We search for the pressure that brings the density of HfTi3Si6Ge2 (P2) to 6.44 g/cm³ ± 0.02 g/cm³. All runs use PET-OMAD-S in UPET 0.3.1. Runs are possible only at 0, 3, 6 and 12 GPa.

The search begins at 0 GPa, which gives 5.97 g/cm³. So far the value is too low. We know that pressure raises the density. The search therefore moves to 6 GPa and obtains 6.22 g/cm³. Drawing a straight line through the last two results gives about 11.3 GPa. At 12 GPa, the nearest setting, the result is 6.45 g/cm³. This is within the tolerance, so the search ends.